It is to be determined at which biaxial strain in the (010) plane the density of W3MoO12 (Pmm2) is 6.240 g/cm³, with a tolerance of 0.007 g/cm³. r2SCAN calculations in VASP 6.6.1 are used for this. Runs are possible at -1, -0.5, 0, +0.5 and +1 % and at no other settings.

A first run was made at 0 %, giving 6.208 g/cm³.

Because stretching a crystal usually lowers its density, a value that is too low indicates on which side the next setting should lie. The run is therefore made with -1 %. It gives 6.282 g/cm³.

According to a straight line through the last two points, the target lies at about -0.43 %. A run at the nearest setting, -0.5 %, yielded 6.245 g/cm³.

As the target is reached within the tolerance, the search is stopped. Three runs were made in all.

All runs described above are listed below in the order in which they were carried out.

| strain (%) | density (g/cm³) |
|---|---|
| 0 | 6.208 |
| -1 | 6.282 |
| -0.5 | 6.245 |